Target: a volume per atom of 22.597 Å³ for WMoTe2Se2 (P2_1/m), within 0.007 Å³. Calculations with PBE+D3(BJ) in VASP 6.6.1 search over strain along [100] under uniaxial stress. Available settings for runs: 0, +0.75, +1.5 and +2.25 %, and none in between.

Run one: 0 %, with 22.544 Å³. The current value is too low. As stretching a crystal usually gives it more volume, the search steps to +1.5 % and obtains 22.639 Å³. A linear estimate from the last two runs puts the target near +0.84 %. The closest setting, +0.75 %, yields 22.593 Å³. That is close enough to 22.597 Å³, within tolerance, so no further run is made.

Table of runs, in order of execution:

| strain (%) | volume per atom (Å³) |
|---|---|
| 0 | 22.544 |
| 1.5 | 22.639 |
| 0.75 | 22.593 |